**Search among crystals of space group P-4m2 that contain sulfur for a target Grüneisen parameter**

This search looks among 12 crystals of space group P-4m2 that contain sulfur for a Grüneisen parameter of 0.75, within 0.02, calculating one candidate at a time with PET-OMAD-S in UPET.

The table below lists the shear modulus of each candidate, taken from earlier calculations.

```
candidate	shear modulus (GPa)
Zn4Se3S	29.7
Be2SeS	56.7
ZnHgS2	23.4
ZnBeS2	45.8
Zn2SeS	30.6
Cd4Se3S	15.0
Cd3HgS4	16.1
MgHgS2	16.0
MgZnS2	23.0
Zn2SO	35.7
Hf2SiGeS2	80.4
Cd2SeS	15.0
```

Earlier results for crystals of space group P-4m2 that contain sulfur show that those with a higher shear modulus mostly have a larger Grüneisen parameter, and this guides the choice.

The first candidate is MgZnS2, with a Grüneisen parameter of 0.55. Too low. Next comes Zn2SO, whose shear modulus is higher at 35.7 GPa, and it gives 0.69. A straight line through the last two results puts the target at a shear modulus of about 41.1 GPa. Of those left, ZnBeS2 comes nearest (45.8 GPa), and it gives 0.76. This matches the target of 0.75 within the tolerance, and after three runs the crystal sought has been found.